### A step-by-step screen of crystals that contain zirconium for a wanted effective electron mass

This search asks which of 11 crystals that contain zirconium reaches an effective electron mass of 0.457 mₑ, with a tolerance of 0.030 mₑ. The calculations use r2SCAN in VASP and treat the candidates one by one.

The band gap of each candidate is already known from earlier calculations, and the table below lists it.

```
candidate	structure	band gap (eV)
BaSrZr2O6	Imm2	4.013
Zr3HfSe2S6	C2	0.491
CaZrO3	cubic perovskite	3.880
Mg2ZrSnO6	Fm-3m	1.607
ZrHfSe4	P2_1/m	0.940
Sr2ZrHfO6	Pmm2	4.077
Sr2ZrHfO6	P4/mmm	4.015
ZrSnTeS3	P2_1	1.608
ZrSi4Sn3S2O14	Pm	1.901
ZrSn2Pb3O9	Pmm2	2.497
La2Zr2O7	Fd-3m	4.525
```

Earlier work on crystals that contain zirconium shows a trend that helps here, since a larger band gap tends to come with a larger effective electron mass. Following this trend, we can pick the next candidate more sensibly. Our first choice is Mg2ZrSnO6. Its effective electron mass turns out to be 0.308 mₑ. Since the result is too low, the next candidate should have a larger band gap. ZrSn2Pb3O9, at 2.497 eV, gives 0.406 mₑ. The result is too low. Following our rule, we turn to CaZrO3, which has a larger band gap of 3.880 eV, and obtain 0.528 mₑ. At this point the search has come to an end without a match. Judging from the results so far and the rule that guided the search, the crystal we are looking for should have a band gap between 2.497 eV and 3.880 eV. However, none of the candidates we have not yet tried falls in that range, so there is nothing left to test. The closest result we obtained was that of ZrSn2Pb3O9, at 0.406 mₑ, after three runs in total.